# Finding the share of K replaced by Rb that gives KNbO3 (R3m) the wanted effective electron mass

In this exercise, the share of K replaced by Rb is varied until the effective electron mass of KNbO3 (R3m) lies within 0.020 mₑ of 1.204 mₑ. The effective electron mass is calculated with r2SCAN in the unnamed plane-wave code. You may choose from 0, 33.3, 66.7 and 100 %, and no other settings are possible.

The search begins at 66.7 %, which gives 1.094 mₑ. This is too low, and a single run does not show which way to go, so a second run is made at 100 %. It gives 1.210 mₑ. So the answer is 100 %, where the value is 1.210 mₑ. It took two runs to reach 1.204 mₑ. An interpolated setting for exactly 1.204 mₑ would be about 98.3 %.